SCAN calculations in VASP, one candidate at a time, seek an effective hole mass of 0.36 mₑ (within 0.08 mₑ) among 8 crystals of space group C2/m. All calculations use structures relaxed earlier with r2SCAN.

Earlier calculations provide the minimum direct gap of every candidate, listed below.

```
candidate  minimum direct gap (eV)
YSc2AlN4                     1.651
Y2Sc2GaN5                    1.640
Y2Sc2AlN5                    1.447
TaSN                         1.881
HfSiSn2O8                    3.072
Zr2HfSiO8                    2.984
Sc2Si2O7                     5.122
Y2Sc2InN5                    1.605
```

The choice is guided by earlier results for crystals of space group C2/m: where the minimum direct gap is larger, the effective hole mass is mostly larger as well. The search starts with TaSN, whose effective hole mass comes out as 1.09 mₑ. Too high, hence a smaller minimum direct gap. Y2Sc2AlN5, at 1.447 eV, gives 0.42 mₑ. This crystal meets the target 0.36 mₑ within the tolerance and ends the search after two runs.